Selecting one of the films with (11-20) faces by its surface energy

The question here is which of 10 films with (11-20) faces has a surface energy of 1.8 J/m², to within 0.1 J/m². I calculated the surface energy of the candidates one after another with PBEsol, using VASP. Earlier calculations provide the mean nearest-neighbour distance for each of the candidates. These values are collected in the table below.

| candidate | crystal structure | film | mean nearest-neighbour distance (Å) |
|---|---|---|---|
| TiNb3CN3(11-20) | R3m | 6.2 Å | 2.0343 |
| Zn3Cd2Te2S3(11-20) | R3m | 8.2 Å | 2.3911 |
| NiCu(11-20) | R-3m | 4.9 Å | 2.3930 |
| CdSnP2(11-20) | P3m1 | 4.2 Å | 2.4404 |
| BaZrS3(11-20) | P3m1 | 8.9 Å | 2.5564 |
| Ga2PN(11-20) | R3m | 5.3 Å | 2.0082 |
| Al3InN4(11-20) | P3m1 | 6.4 Å | 1.8610 |
| Zn4CdSe5(11-20) | R3m | 6.1 Å | 2.4186 |
| AlCuAg(11-20) | P3m1 | 7.0 Å | 2.5269 |
| VWCN(11-20) | R3m | 7.5 Å | 1.9471 |

Earlier results for films with (11-20) faces show that those with a larger mean nearest-neighbour distance mostly have a lower surface energy. I used this trend to guide the choice of candidates.

The first candidate was CdSnP2(11-20), for which I obtained a surface energy of 0.4 J/m².

This is too low, so I turned to a crystal with a smaller mean nearest-neighbour distance: Ga2PN(11-20), whose mean nearest-neighbour distance is 2.0082 Å. It gave 0.8 J/m².

The result lies below the target, which calls for a smaller mean nearest-neighbour distance. I took Al3InN4(11-20), at 1.8610 Å, and its calculation gave 1.8 J/m².

At 1.8 J/m², the 1.8 J/m² target is met by Al3InN4(11-20). In all, the search required three runs.